# Minimum direct gap among crystals of space group I-4m2

Goal: a minimum direct gap of 1.874 eV, within 0.100 eV. Candidates: 12 crystals of space group I-4m2. Method: r2SCAN in VASP 6.6.1, one candidate per run. Known values of the mean atomic mass for all candidates:

```
candidate	mean atomic mass (u)
AlB2As3	46
AlGa2As3	65
AlIn2Sb2As	96
AlGa2AsP2	51
Al2GaAs3	58
Al2InP3	44
Cd5Te3Se2	110
ScTaO4	48
ZrSiO4	31
Zn4CdSe3S2	67
Al2InAs3	66
Al2InSb3	89
```

Among crystals of space group I-4m2, earlier results link mean atomic mass and minimum direct gap. A higher mean atomic mass mostly means a smaller minimum direct gap. We pick candidates on that basis.

The first candidate is ZrSiO4. Its minimum direct gap comes out as 3.826 eV.

This is too high, so we need a higher mean atomic mass. Zn4CdSe3S2 has 67 u. Its result is 1.783 eV.

This crystal fits. The search stops here.